## Crystals that contain lutetium: screening by band gap

The question considered here is which of 13 crystals that contain lutetium has a band gap of 0.91 eV, within 0.20 eV. The band gap is calculated for one candidate at a time with HSE06@PBE in GPAW. All structures used here were first relaxed with PBEsol. The candidates, together with their known mean atomic mass, are as follows:

```
candidate,structure,mean atomic mass (u)
La2LuAlO6,C2/m,57.6
LaLuO3,R-3c,72.4
LaLuMgO4,I4mm,57.5
LaLuY2O6,P3m1,58.8
LuAgO2,R-3m,78.7
LuPO4,P2_1/c,45.0
LiLuF4,P2/c,43.0
Na3LuY2S6,C2/m,51.2
LuZnAgP2,P3m1,82.0
Lu2YAlO6,R32,56.2
LuBS3,R-3c,56.4
LuPO4,P6_422,45.0
LuInO3,R-3,67.6
```

The selection is guided by a trend found earlier for crystals that contain lutetium: those with a higher mean atomic mass tend to have a smaller band gap. LaLuMgO4 is calculated first and gives 4.67 eV. As the result exceeds the target, the next candidate should have a higher mean atomic mass. LuAgO2, with 78.7 u, gives 3.62 eV. A higher mean atomic mass is called for, as the last value was too high. For LuZnAgP2, with a mean atomic mass of 82.0 u, the calculation gives 1.02 eV. This crystal is the one sought, and the search concludes after three runs.